Using PBEsol in the unnamed code, we look for the strain along [110] under uniaxial stress that gives Pt2Si (I4/mmm) a density of 15.02 g/cm³, within 0.01 g/cm³. For this question the available settings are -2, -1, 0, +1 and +2 %, and the answer must be drawn from among them.

The search starts at +1 %, where the calculation gives 15.07 g/cm³.

The value so far is too high. Since stretching a crystal usually lowers its density, the next setting lies on the side that corrects this, and it is +2 %. It gives 15.02 g/cm³. That is within the tolerance, and the search stops here.